At which share of Ca replaced by Zn does the bulk modulus of CaO (rock salt) come to 190.99 GPa, within 4.00 GPa? Calculations with PBEsol, performed in Quantum ESPRESSO, are used to answer this. Only the following settings can be evaluated: 0, 25, 75 and 100 %.

At 25 %, the initial run gives 125.60 GPa. Since the result falls short of the target and the direction is not yet known, a further run is made at 0 %, giving 115.98 GPa. Since the last step was in the wrong direction, the search turns to 75 %, on the opposite side, which yields 160.76 GPa. Moving in the same direction, a run is made at 100 %, since the previous step fell short. It gives 189.67 GPa. The result is close enough to the target, and the search stops after four runs.